Searching crystals that contain antimony for a target transverse speed of sound

Search among 14 crystals that contain antimony for one with a transverse speed of sound of 1.732 km/s, with a tolerance of 0.070 km/s. The transverse speed of sound of each candidate is calculated in turn, with PBE+D3 in CP2K 2026.2.

Candidates and their known mean atomic mass:

<table>
<tr><th>candidate</th><th>mean atomic mass (u)</th></tr>
<tr><td>B4SbAs3 (P-43m)</td><td>49</td></tr>
<tr><td>Al3Sb2As (I-4m2)</td><td>67</td></tr>
<tr><td>Cs2AgSbBr6 (Fm-3m)</td><td>97</td></tr>
<tr><td>Al2Ga3Sb3N2 (Imm2)</td><td>66</td></tr>
<tr><td>AlBSbAs (R3m)</td><td>59</td></tr>
<tr><td>Ga4SbP3 (P-43m)</td><td>62</td></tr>
<tr><td>Al2SbAs (P-4m2)</td><td>63</td></tr>
<tr><td>LiSbTe2 (R-3m)</td><td>96</td></tr>
<tr><td>Al3InSb2As2 (Pmm2)</td><td>74</td></tr>
<tr><td>Al4SbAs3 (P-43m)</td><td>57</td></tr>
<tr><td>Al3GaSb2As2 (Pm)</td><td>68</td></tr>
<tr><td>LiSbS2 (R-3m)</td><td>48</td></tr>
<tr><td>Ga4Sb3P (P-43m)</td><td>84</td></tr>
<tr><td>GeSn2Sb (Cm)</td><td>108</td></tr>
</table>

Earlier results for crystals that contain antimony show that those with a higher mean atomic mass mostly have a lower transverse speed of sound. This guides the choice among the candidates.

For Al4SbAs3, the first candidate, the calculated transverse speed of sound is 3.162 km/s. With the value too high, LiSbTe2 comes next for its higher mean atomic mass of 96 u, and it gives 2.023 km/s. The two most recent results, joined by a straight line, point to a mean atomic mass of roughly 106 u. GeSn2Sb, with 108 u, is the nearest remaining candidate, and its calculation gave 1.742 km/s. Close enough to 1.732 km/s. This crystal is the one, found after three runs.